Which of 13 crystals that contain magnesium has a formation energy of -1.07 eV/atom, within 0.08 eV/atom? This is found by calculations with PBEsol in GPAW, one candidate at a time. The mean atomic mass is already known for each candidate. It is listed below.

| candidate | structure | mean atomic mass (u) |
|---|---|---|
| MgHg3O4 | Pm | 86 |
| NaMgF3 | Pnma | 21 |
| Mg2NF | R3m | 20 |
| MgSc4ZnS8 | F-43m | 38 |
| MgAg7 | P-6m2 | 97 |
| MgCd2HgSe4 | I-42m | 96 |
| MgZnHg2S4 | P3m1 | 77 |
| MgCd2HgSe4 | Cm | 96 |
| Mg3CdTe3Se | Pmm2 | 81 |
| MgAl4PbO8 | F-43m | 33 |
| Mg2Sn2SeS3 | Pm | 58 |
| Mg6ZnCdO8 | Cm | 28 |
| Mg2ZnCuO4 | P4mm | 30 |

Among crystals that contain magnesium, a higher mean atomic mass has mostly been found together with a higher formation energy. The choice of candidates is guided by this.

The first choice is Mg2ZnCuO4, with a result of -1.82 eV/atom. This is too low. So a crystal with a higher mean atomic mass is taken next: Mg2Sn2SeS3, with 58 u. It gives -0.88 eV/atom. Too high a value is found. Next comes MgSc4ZnS8, whose mean atomic mass is lower, at 38 u. The result is -1.74 eV/atom. The search ends without a match. From the results so far and the search rule, the wanted crystal should have a mean atomic mass between 38 u and 58 u. No untried candidate falls in this range. The closest result was obtained for Mg2Sn2SeS3, at -0.88 eV/atom.